**A target defect formation energy among hafnium vacancies**

The aim is to find, among 10 hafnium vacancies, one with a defect formation energy of 9.937 eV, within 0.500 eV. Candidates are calculated one by one with SevenNet-l3i5 in SevenNet 0.13.0. From earlier calculations, the outward shift of the neighbours is known for every candidate:

```
candidate,crystal structure,defect,mean outward shift of neighbours (Å)
ZrHf5N6,P-3m1,"Hf vacancy (site 1 of 3), cell of 35 atoms",0.125
Hf2TiNbO8,C2/m,"Hf vacancy, cell of 35 atoms",0.167
Hf3TiC4,R-3m,"Hf vacancy (site 1 of 2), cell of 31 atoms",0.078
HfBrN,–,"Hf vacancy, sheet, cell of 23 atoms",0.217
Hf3SnO8,Immm,"Hf vacancy (site 2 of 2), cell of 23 atoms",0.315
Hf3TiN4,Pm-3m,"Hf vacancy, cell of 31 atoms",0.075
Hf3GeO8,P-43m,"Hf vacancy, cell of 23 atoms",0.182
HfSiO4,Cmmm,"Hf vacancy, cell of 23 atoms",0.172
HfNbCN,P4/mmm,"Hf vacancy, +1.5% biaxial strain in the (001) plane, cell of 31 atoms",0.070
Zr2HfN3,I4/mmm,"Hf vacancy, cell of 29 atoms",0.161
```

For hafnium vacancies, earlier results link a larger outward shift of the neighbours to a higher defect formation energy in most cases, which helps pick the next candidate. The first candidate is the Hf vacancy in HfNbCN, with a defect formation energy of 4.161 eV. That is too low, so the next candidate has a larger outward shift of the neighbours: the Hf vacancy in Zr2HfN3, at 0.161 Å. It gives 2.537 eV. The Hf vacancy in Zr2HfN3 goes against the rule of thumb: its result lies further from the target. The outward shift of the neighbours alone does not decide. The search goes on. Since the value is too low, the Hf vacancy in HfBrN is tried next for its larger outward shift of the neighbours of 0.217 Å. It gives 9.902 eV. The result lies within the tolerance, so this is the crystal being sought.